We are looking among 11 crystals of space group R3m that contain oxygen for one with a density of 4.225 g/cm³, to within 0.100 g/cm³. Each candidate is calculated separately with SevenNet-l3i5+D3(BJ) in SevenNet. Below is the mean atomic mass of each candidate, known before the search starts.

| candidate | mean atomic mass (u) |
|---|---|
| SrZrO3 | 45.37 |
| MgAlGaO4 | 26.43 |
| RbLiTaNbO6 | 46.23 |
| ScGaO3 | 32.54 |
| ZnGaTlO4 | 57.64 |
| ScAlO3 | 23.99 |
| LiCd5O3F5 | 50.86 |
| BaTi2PbO6 | 53.63 |
| Ga2O3 | 37.49 |
| ScBiO3 | 60.39 |
| ScInCdO4 | 48.03 |

A useful guide for crystals of space group R3m that contain oxygen: in earlier results, a higher mean atomic mass mostly came with a higher density. We choose candidates with this in mind.

We start with ScInCdO4, which gives 5.713 g/cm³. That is too high, so next we take a crystal with a lower mean atomic mass: Ga2O3, whose mean atomic mass is 37.49 u. It gives 5.962 g/cm³. This goes against our rule of thumb: Ga2O3 took us away from the target. So the mean atomic mass is only a rough guide, and the search goes on. To bring the value down we choose a lower mean atomic mass: ScAlO3 has 23.99 u and gives 3.819 g/cm³. Fitting a straight line to the last two results gives an estimated mean atomic mass of 26.55 u. MgAlGaO4, at 26.43 u, is the best match left. It yields 4.225 g/cm³. That meets the target of 4.225 g/cm³ within the tolerance, and the search stops here.